Runs with CHGNet 0.3.0+D3(BJ) in the chgnet package were made to find the pressure at which AlN (wurtzite) had a density of 3.311 g/cm³, within 0.009 g/cm³. The workflow allowed runs at 0, 2.5, 5 and 10 GPa and at no other settings.

At 0 GPa, the first run gave 3.275 g/cm³. The current value was too low, and pressure raises the density. Accordingly, 5 GPa was chosen as the next setting. Its run gave 3.357 g/cm³. From the last two runs, a linear estimate placed the target near 2.2 GPa. The nearest available setting, 2.5 GPa, gave 3.317 g/cm³. The tolerance was met at this point, and the search ended.